Which of 10 crystals of space group R-3m that contain selenium has a density of 6.059 g/cm³, within 0.200 g/cm³? The density is calculated for one candidate at a time with SevenNet-0 in SevenNet 0.13.0. The following table gives the known mean atomic mass of each candidate.

| candidate | mean atomic mass (u) |
|---|---|
| Zn2SeS | 60.4 |
| Rb2ZnSeSO6 | 40.3 |
| Hg2SeS | 128.1 |
| ScAuSe2 | 100.0 |
| Ge2SeS | 64.1 |
| Cd2SeS | 84.0 |
| Rh3Pb2Se2 | 125.9 |
| HgSbSe2 | 120.1 |
| HfSnSe4 | 102.2 |
| ScTlSe2 | 101.8 |

Earlier work on crystals of space group R-3m that contain selenium shows a common tendency. Those with the higher mean atomic mass mostly also have the higher density. The next candidate is chosen with this in mind.

We begin with Ge2SeS, which gives 4.902 g/cm³.

Too low a result points to a crystal with a higher mean atomic mass. The choice is Cd2SeS, with 84.0 u. It yields 6.258 g/cm³.

The result falls within the tolerance around the target. This crystal is therefore the one looked for, found after two runs.